The question is which of 13 crystals that contain oxygen has a maximum zone-centre phonon frequency without LO shift of 981.6 cm⁻¹, to within 30.0 cm⁻¹. We answer it with PET-OMAD-S calculations in UPET, one candidate at a time. The table below lists the mean nearest-neighbour distance of each candidate from earlier calculations.

| candidate | structure | mean nearest-neighbour distance (Å) |
|---|---|---|
| WO3 | P4/nmm | 1.83 |
| SrAs2O6 | P-31m | 1.94 |
| LuPO4 | I4_1/amd | 1.67 |
| ZrGeO4 | I4_1/a | 1.84 |
| LaAsO4 | I4_1/a | 1.86 |
| MgCdC2O6 | R-3 | 1.47 |
| ZrHfO4 | I4_1/a | 2.05 |
| Sr6SnO8 | Fm-3m | 2.34 |
| Li2NbVO6 | R3 | 1.84 |
| SiO2 | P3_121 | 1.62 |
| TiWO5 | Pmn2_1 | 1.81 |
| K2TaPO6 | Fm-3m | 1.95 |
| MgO | zinc blende | 1.98 |

We rely on earlier results for crystals that contain oxygen, in which a larger mean nearest-neighbour distance mostly accompanies a lower maximum zone-centre phonon frequency without LO shift, to select among the candidates.

A first calculation for LaAsO4 gives 787.9 cm⁻¹.

This is too low, so we turn to a crystal with a smaller mean nearest-neighbour distance: LuPO4, with 1.67 Å, gives 1014.6 cm⁻¹.

Being above the target, this points to a crystal with a larger mean nearest-neighbour distance, and TiWO5, at 1.81 Å, yields 975.7 cm⁻¹.

This crystal therefore matches the target of 981.6 cm⁻¹, and the search stops after three runs.